Task: among 12 crystals that contain europium, find one with a maximum atomic spin moment of 6.883 μB ± 0.010 μB. Each candidate is calculated separately with r2SCAN in the unnamed code.

Previous calculations provide the volume per atom for each candidate, shown in the table.

```
candidate      structure  volume per atom (Å³)
NaEuInHg          P4/nmm                27.385
Eu2TeS            P4/mmm                30.651
SrEuCuO4            I4mm                12.594
Sr3EuSi8             R32                23.040
La3Eu3Ga2O10        Fmm2                14.443
Eu3Te2S            P-3m1                31.672
KEuCu5Pd5           Cmm2                16.934
EuTiO3            I4/mcm                11.787
EuSn3         Cu3Au type                26.900
EuOs4Sb12           Im-3                24.217
KEuAg5Pd5           Cmm2                19.853
EuBi3             P4/mmm                31.220
```

Among crystals that contain europium, a larger volume per atom has mostly gone with a larger maximum atomic spin moment in earlier results, and the search uses this. La3Eu3Ga2O10 comes first and gives 6.622 μB. Too low, so next comes a crystal with a larger volume per atom: Sr3EuSi8, at 23.040 Å³. It gives 6.853 μB. From the last two results, a linear estimate puts the target near a volume per atom of 24.156 Å³. The next candidate is therefore EuOs4Sb12, with 24.217 Å³. It gives 6.864 μB. Since that is too low, NaEuInHg, with a larger volume per atom of 27.385 Å³, is next. Result: 6.860 μB. NaEuInHg gives a result further from the target than its volume per atom would suggest. The volume per atom is not all that counts, and the search goes on. Since that is too low, Eu2TeS, with a larger volume per atom of 30.651 Å³, is next. Result: 6.864 μB. The result is below the target. We move to a larger volume per atom and take EuBi3 (31.220 Å³), which gives 6.888 μB. That is the crystal sought. Search complete after six runs.